# Search over biaxial strain in the (0001) plane for a target mean nearest-neighbour distance in SnGeSiC (P3m1)

At which biaxial strain in the (0001) plane does the mean nearest-neighbour distance of SnGeSiC (P3m1) come to 2.1768 Å, within 0.0009 Å? Calculations with PET-MAD-S 1.6 in UPET are used to answer this. The available settings were limited to 0, +0.8, +1.6 and +2.4 %.

A first run is made at 0 % and gives 2.1711 Å. The value so far is too low. Since stretching a crystal usually moves its atoms apart, the next setting is +0.8 %, which gives 2.1766 Å. With this value inside the tolerance, the search stops after two runs.